This entry documents a search for the pressure at which WMoS4 (P-6m2) attains a band gap of 0.455 eV (tolerance 0.020 eV), using rev-vdW-DF2 in Quantum ESPRESSO 7.5. Structural relaxation was carried out separately, with PBE+D3(BJ), before the properties were computed. Results exist for the settings 0, 1.5, 3 and 6 GPa only. Intermediate settings were not computed.

A first calculation at 3 GPa gives 0.588 eV.

Being too high, the result calls for a second run. With no direction known from one run, 1.5 GPa is chosen, giving 0.668 eV.

From the last two points, a linear estimate puts the target at roughly 5.5 GPa. The nearest setting is 6 GPa, where the result is 0.457 eV.

The search therefore ends, having required three runs in total.